Selecting from crystals that contain tungsten by Fermi velocity

This record asks which of 10 crystals that contain tungsten has a Fermi velocity of 2.8 ×10⁵ m/s, to within 0.1 ×10⁵ m/s. The Fermi velocity is calculated for one candidate at a time with r2SCAN in Quantum ESPRESSO. All structures were relaxed with PBEsol in an earlier step, and were not relaxed again for these calculations.

For reference, the mean atomic mass of every candidate is given below.

| candidate | mean atomic mass (u) |
|---|---|
| WN (C2/m) | 99 |
| NiW (P4/mmm) | 121 |
| Ta2W (I4/mmm) | 182 |
| TiW (Cmmm) | 116 |
| WMo3 (P4/mmm) | 118 |
| Ti2W (I4/mmm) | 93 |
| TaW2 (I4/mmm) | 183 |
| AgW (Cmmm) | 146 |
| Re2W (Fmmm) | 185 |
| CoIrRuW (Pmmm) | 134 |

Earlier results for crystals that contain tungsten show that those with a higher mean atomic mass mostly have a higher Fermi velocity, and this guided the choice of candidates.

The first candidate is NiW, with a Fermi velocity of 4.0 ×10⁵ m/s. As the result exceeds the target, the next candidate has a lower mean atomic mass. Ti2W (93 u) yields 2.8 ×10⁵ m/s. That matches 2.8 ×10⁵ m/s closely enough, so the search stops after two runs.